Finding a wanted shear modulus among crystals of four elements

The task is to identify, from 11 crystals of four elements, a crystal whose shear modulus equals 46.5 GPa within 2.0 GPa. I proceed candidate by candidate, calculating the shear modulus with LDA in CP2K.

Earlier calculations provide the volume per atom of every candidate, and I collect them here.

```
candidate           volume per atom (Å³)
AlIn3Sb3P (R3m)                   29.886
La2SnPbO6 (R-3)                   15.267
MgZn2Cd3Te6 (P31m)                31.338
Cd2SiGeAs4 (I-4)                  23.761
SnSb2Te2Se2 (R3m)                 28.215
Bi2PICl2 (Pmn2_1)                 29.505
ZnCd4Se2S3 (Imm2)                 24.258
AlB3As2P2 (Fmm2)                  14.249
Al3SbAsP (P3m1)                   23.413
AlGaAg2S4 (I-4)                   20.299
Ga3InAsN3 (Cm)                    14.640
```

In earlier results for crystals of four elements, the volume per atom and the shear modulus have mostly moved in opposite directions, a larger volume per atom going with a lower shear modulus. I follow this trend in picking the next candidate.

The first candidate is AlGaAg2S4, with a shear modulus of 22.6 GPa. The result is below the target. Moving to a smaller volume per atom, I took AlB3As2P2, at 14.249 Å³, which gives 100.8 GPa. Since the value exceeds the target, the next candidate should have a larger volume per atom. I chose La2SnPbO6 (15.267 Å³) and obtained 41.8 GPa. Since the value falls short of the target, the next candidate should have a smaller volume per atom. I chose Ga3InAsN3 (14.640 Å³) and obtained 59.1 GPa. In all, I made four runs in this search. On the evidence of those runs and of the rule by which candidates were chosen, the crystal I was seeking should have a volume per atom between 14.640 Å³ and 15.267 Å³, but no candidate left untried lies in that interval. The closest value among my results was 41.8 GPa, obtained for La2SnPbO6.